Which of 8 crystals of three elements has an elastic constant C11 of 308.70 GPa, to within 8.00 GPa? To answer this, the elastic constant C11 is calculated candidate by candidate with PET-OMat-S, using UPET.

The table below gives, for each candidate, the mean nearest-neighbour distance obtained in earlier calculations.

```
candidate,structure,mean nearest-neighbour distance (Å)
HfRuN2,P-3m1,2.235
YbMnO2,R-3m,2.313
MgMnAs2,R3m,2.432
Hg3SeS2,P3m1,2.613
Zr3P2S3,P-62m,2.585
Ni6Si2C,P-62m,2.194
Bi2SbCl,R-3m,3.102
CuAuSn2,P3m1,2.690
```

Earlier results for crystals of three elements show that those with a larger mean nearest-neighbour distance mostly have a lower elastic constant C11, and this guides the choice of the next candidate. As the first candidate we take Hg3SeS2. Its elastic constant C11 comes out at 73.56 GPa. This is too low, so the next candidate should have a smaller mean nearest-neighbour distance. We choose HfRuN2, whose mean nearest-neighbour distance is 2.235 Å, and obtain 275.41 GPa. The result is below the target, so we continue with Ni6Si2C, a candidate with a smaller mean nearest-neighbour distance (2.194 Å), and obtain 310.49 GPa. The crystal therefore matches the target within the tolerance and is the one the search was looking for.